At which biaxial strain in the (11-20) plane does the strain normal to the plane of Te (P3_221) reach 1.8 %, within 0.2 %? Calculations with PBE+D3(BJ) in VASP 6.6.1 answer this. The available settings are limited to -2, -1, +1 and +2 %.

The first run, at +2 %, gives -1.6 %.

So far the value is too low. It is known that a crystal that is stretched in a plane usually gets thinner across it. This points to +1 % as the next setting. The result is -0.8 %.

The linear estimate from the last two runs is about -2.2 %. The next run uses the nearest available setting, -2 %, and gives 1.8 %.

This meets the target of 1.8 %. The search took three runs.